# Finding the biaxial strain in the (10-10) plane at which Zr2HfS6 (P-3m1) reaches a target mean nearest-neighbour distance

The question is at which biaxial strain in the (10-10) plane the mean nearest-neighbour distance of Zr2HfS6 (P-3m1) reaches 2.5060 Å, within 0.0020 Å. This can be answered with calculations using LDA in GPAW 26.7.0. The set of settings is fixed at -3.6, -2.4, -1.2 and 0 %, and runs outside that set are not possible.

The first calculation is at 0 % and yields 2.5134 Å. So far the result is too high, and because stretching a crystal usually moves its atoms apart, the search moves to -1.2 %. That run gives 2.5051 Å. This result is close enough to 2.5060 Å, and the search ends after two runs. Exactly 2.5060 Å would lie at about -1.07 %, judging by interpolation between the runs.